The target here is a volume per atom of 12.69 Å³ for BaTiO3 (P4mm), accepted within 0.03 Å³. Runs at different values of the pressure are calculated with PBEsol in CP2K until one meets it. No run can be made at settings other than 0, 2, 4 and 8 GPa.

The first run, at 2 GPa, gives 12.76 Å³.

The next setting follows from the fact that pressure lowers the volume per atom. Since the value so far is too high, the run is made at 8 GPa, and the result is 12.29 Å³.

The target lies between the results at 2 GPa and 8 GPa, so the next run is at 4 GPa, between the two. It gives 12.59 Å³.

The target of 12.69 Å³ lies between the results for 2 GPa and 4 GPa, which are neighbouring settings, but neither result is within the tolerance. The closest is 2 GPa, with 12.76 Å³. A straight line between the two results reaches the target at about 2.8 GPa.